Search for MoS2 (R3m): at what biaxial strain in the (0001) plane is the effective hole mass equal to 0.74 mₑ, within 0.01 mₑ? Each run is a PBE+D3(BJ) calculation in GPAW. Runs are available only at -1, -0.5, 0, +0.5 and +1 %.

The first run is at 0 %. It gives 0.69 mₑ.

Too low. A second run at +0.5 % shows which way to go. It gives 0.66 mₑ.

A straight line through the last two runs reaches the target at about -0.83 %. The nearest setting available is -1 %. It gives 0.74 mₑ.

This meets the target of 0.74 mₑ. No further runs.